### A search over crystals that contain zinc for a target maximum zone-centre phonon frequency without LO shift

Here is the question. Which of these 9 crystals that contain zinc has a maximum zone-centre phonon frequency without LO shift of 249.22 cm⁻¹, within 20.00 cm⁻¹? We calculate the maximum zone-centre phonon frequency without LO shift one candidate at a time, with PBE in VASP 6.6.1. Here is the mean nearest-neighbour distance of each candidate. We know these from earlier calculations.

| candidate | mean nearest-neighbour distance (Å) |
|---|---|
| ZnTe (wurtzite) | 2.675 |
| ScZn3B (Pm-3m) | 2.287 |
| MgZnO2 (Pmmn) | 2.132 |
| Zn3SnTe4 (P4/mmm) | 2.862 |
| Zn6Se5S (Cm) | 2.441 |
| Zn3Cd2TeS4 (R3m) | 2.448 |
| ZnPdO2 (Pmna) | 2.034 |
| ZnCd2SeS2 (Imm2) | 2.498 |
| ZnNiSe2 (R-3m) | 2.544 |

We can lean on earlier results for crystals that contain zinc. In those, the maximum zone-centre phonon frequency without LO shift is mostly lower where the mean nearest-neighbour distance is larger. So we pick candidates with that in mind.

1. The search begins with ZnCd2SeS2. Its maximum zone-centre phonon frequency without LO shift is 281.72 cm⁻¹.
2. That is too high. So we want a crystal whose mean nearest-neighbour distance is larger. We take ZnTe, with a mean nearest-neighbour distance of 2.675 Å. It gives 170.99 cm⁻¹.
3. The last two results define a straight line. That line reaches the target near a mean nearest-neighbour distance of 2.550 Å. So we take ZnNiSe2, at 2.544 Å, and get 195.68 cm⁻¹.

Let me write down the range: 2.498 Å to 2.544 Å. That is where the mean nearest-neighbour distance of the crystal we want should fall, given the rule and the results so far. Next to it go the untried candidates. None of them fits inside the range. The search closes after three runs, with ZnCd2SeS2 nearest at 281.72 cm⁻¹.